For Si4GeSn3 (Cmm2), the question is which biaxial strain in the (001) plane gives a mean nearest-neighbour distance of 2.4858 Å, within 0.0010 Å. Calculations with PET-OMAD-S, run in UPET, are used to answer it. The data set covers the settings -0.8, 0, +0.8 and +1.6 % and no others.

We begin at −0.8 %, where the calculation gives 2.4716 Å.

The value so far is too low. Since stretching a crystal usually moves its atoms apart, the next setting to try is +0.8 %, which gives 2.4860 Å.

This meets the target within the tolerance, and the search stops after two runs.

An interpolation between the runs puts the exact value of 2.4858 Å at about +0.778 %.